The goal is a crystal with a volume per atom of 13.488 Å³, within 0.200 Å³, from a pool of 12 crystals that contain molybdenum. Calculations with PBE, run in VASP, check the candidates one by one. We already have the mean atomic mass of each crystal, as listed here.

| candidate | mean atomic mass (u) |
|---|---|
| VMn6Ni3Mo2 (R-3m) | 62 |
| PdMoSi (half-Heusler) | 77 |
| Mn2NiMo (R-3m) | 66 |
| YFe11Mo (Imm2) | 61 |
| VWMo2Si8 (I-4m2) | 54 |
| ZrNi6Mo (Pmm2) | 67 |
| NbWMo2 (Pm) | 117 |
| AlCuMo2O8 (P2) | 34 |
| RhMo (R-3m) | 99 |
| HfTiMo2CN3 (P3m1) | 59 |
| ZrRu2Mo (P4/mmm) | 97 |
| W3Mo (Fm-3m) | 162 |

The search is guided by earlier results for crystals that contain molybdenum, in which a higher mean atomic mass usually came with a larger volume per atom.

1. We begin with AlCuMo2O8. Its volume per atom comes out as 10.589 Å³.
2. The result lies below the target. We move to a crystal with a higher mean atomic mass, PdMoSi (77 u), and get 17.304 Å³.
3. A linear estimate from the last two results points to a mean atomic mass near 53 u. The closest remaining candidate is VWMo2Si8, with 54 u, and its result is 13.435 Å³.

The value lies within the tolerance, which makes this crystal the answer to the search.